# Which of the crystals that contain antimony had the wanted maximum zone-centre phonon frequency without LO shift

To find which of 15 crystals that contain antimony reached a maximum zone-centre phonon frequency without LO shift of 393 cm⁻¹, within 10 cm⁻¹, candidates were calculated singly with MACE-MPA-0 in MACE 0.3.16. Each candidate's mean atomic mass was already available and is listed below.

| candidate | mean atomic mass (u) |
|---|---|
| Ge2BiSb3Se8 (C222) | 97 |
| Al4BiSbP2 (Pmm2) | 63 |
| InB4Sb4As (R3m) | 72 |
| GaInBSb3 (Cm) | 93 |
| Al2InSb2As (Cm) | 81 |
| Ge2BiSb3S8 (C222) | 70 |
| BaAu4Sb2 (R-3m) | 167 |
| AlGaIn2Sb4 (P-4m2) | 102 |
| GaIn4Sb5 (R3m) | 114 |
| Ga2In3Sb5 (R3m) | 109 |
| SrNi2Sb2 (P-4m2) | 90 |
| Y2Mg3Sb4 (P-43m) | 82 |
| In2AuSb2 (Aea2) | 134 |
| Al3Ga2Sb2As3 (R3m) | 69 |
| Al3SbAsP3 (Pmm2) | 46 |

Among crystals that contain antimony, a higher mean atomic mass had mostly gone together with a lower maximum zone-centre phonon frequency without LO shift in earlier results. The search made use of this.

The calculation for Ge2BiSb3S8, the first candidate, gave 263 cm⁻¹. Too low, and the search moved to a lower mean atomic mass, choosing Al3SbAsP3 (46 u), which gave 399 cm⁻¹. With that result, the search had found its crystal after two runs.